## A target transverse speed of sound among crystals that contain cadmium

I searched 14 crystals that contain cadmium for a transverse speed of sound of 2.345 km/s, allowing 0.050 km/s either way, calculating one candidate at a time with Stillinger-Weber in LAMMPS 22 Jul 2025.

Each candidate's mean nearest-neighbour distance is known from earlier calculations and is given in the following table.

| candidate | structure | mean nearest-neighbour distance (Å) |
|---|---|---|
| Zn2Cd3TeSeS3 | P1 | 2.468 |
| CdZnS2 | P3m1 | 2.385 |
| Zn2Cd3HgS6 | P3m1 | 2.429 |
| ZnCd4Hg3Te8 | C2 | 2.752 |
| Zn3Cd2HgS6 | P1 | 2.393 |
| Cd2TeS | I-42d | 2.613 |
| Cd2HgTe2Se | Imm2 | 2.723 |
| Cd4TeSeS2 | Pmm2 | 2.587 |
| ZnCd2Hg3Te6 | P3m1 | 2.754 |
| Zn2CdS3 | I-4m2 | 2.382 |
| ZnCdHg2S4 | P-42m | 2.437 |
| Zn4CdTeS4 | R3m | 2.398 |
| ZnCd2Se3 | P3m1 | 2.529 |
| CdZnS2 | Pmc2_1 | 2.391 |

The choice of candidates follows earlier results for crystals that contain cadmium: there, those whose mean nearest-neighbour distance is larger mostly have a transverse speed of sound that is lower. I started with ZnCd4Hg3Te8, whose transverse speed of sound came out as 1.638 km/s. Since the result was too low, the next candidate needed a smaller mean nearest-neighbour distance. I chose ZnCd2Se3, with 2.529 Å, and got 2.312 km/s. That matches the target of 2.345 km/s within the tolerance, which makes this crystal the one sought. The search took two runs.